Screening of crystals of space group I4/mmm for a chosen basal-plane product of resistivity and mean free path

Among 8 crystals of space group I4/mmm, we search for one with a basal-plane product of resistivity and mean free path of 7.57 ×10⁻¹⁶ Ω m² within 0.20 ×10⁻¹⁶ Ω m². Candidates are computed one by one using r2SCAN+D3(BJ) in the unnamed code.

As a starting point, the table below gives the Fermi velocity of each candidate from earlier calculations.

| candidate | mean Fermi velocity (×10⁵ m/s) |
|---|---|
| V2Ga | 2.9 |
| Cu2AgPt | 9.5 |
| AgAu3 | 12.9 |
| AgPd3 | 2.6 |
| V2In | 3.8 |
| Cu2AgAu | 11.8 |
| V2Sn | 3.4 |
| V2Al | 3.0 |

For crystals of space group I4/mmm, earlier results show that a higher Fermi velocity mostly goes with a larger basal-plane product of resistivity and mean free path. This trend guides the choice of the next candidate. For V2Sn, the first candidate, the calculated basal-plane product of resistivity and mean free path is 12.80 ×10⁻¹⁶ Ω m². Next is AgPd3, whose Fermi velocity of 2.6 ×10⁵ m/s is lower. Its result is 7.56 ×10⁻¹⁶ Ω m². With this, the crystal sought is found after two runs.